Our goal is a crystal with a shear modulus of 3.6 GPa, within 0.9 GPa, among 10 crystals that contain rubidium. With SevenNet-0+D3(BJ) in SevenNet, we calculate one candidate at a time until we find one. Earlier calculations already give the mean nearest-neighbour distance for each candidate, as listed in the following table.

| candidate | structure | mean nearest-neighbour distance (Å) |
|---|---|---|
| RbK3Na4Te4 | P-43m | 3.338 |
| Cs3RbH4 | Pm-3m | 3.115 |
| Rb2BaMgP2O8 | P-3m1 | 1.860 |
| Rb2NiO2 | I4/mmm | 2.174 |
| Rb2KNb3O9 | P3m1 | 2.097 |
| RbBF4 | Cmcm | 1.652 |
| RbK3Ni2O4 | Amm2 | 2.130 |
| Rb3KNi2O4 | Amm2 | 2.158 |
| RbKNiO2 | Cmcm | 2.142 |
| Rb2K3Cl5 | C2/m | 3.272 |

Among crystals that contain rubidium, earlier results show that the shear modulus is mostly lower when the mean nearest-neighbour distance is larger, which gives us a sensible order in which to test the candidates.

The calculation for Rb2NiO2, our first candidate, yields 11.3 GPa. Because the value is above the target, we look for a larger mean nearest-neighbour distance and take Cs3RbH4 (3.115 Å). Its result is 8.4 GPa. Too high. A crystal with a larger mean nearest-neighbour distance should bring us closer, so we try RbK3Na4Te4 with 3.338 Å, which gives 3.1 GPa. This matches the target of 3.6 GPa, so the search stops after three runs.